The aim is to find the biaxial strain in the (001) plane at which the strain normal to the plane of ZrMoC2 (P4/mmm) reaches −0.222 %, within 0.050 %, using PBEsol calculations in GPAW. At present, the calculations can be carried out at -1.5, -0.75, +0.75 and +1.5 % only.

At +1.5 %, the first result is −0.479 %. Our value at this stage is too low, and a crystal that is stretched in a plane usually gets thinner across it. The next setting is therefore −0.75 %, with a result of 0.262 %.

Following a linear estimate from the last two results, the target lies near +0.72 %, so the next run is at +0.75 %. It gives −0.243 %. The search is complete after three runs, since the value meets the tolerance.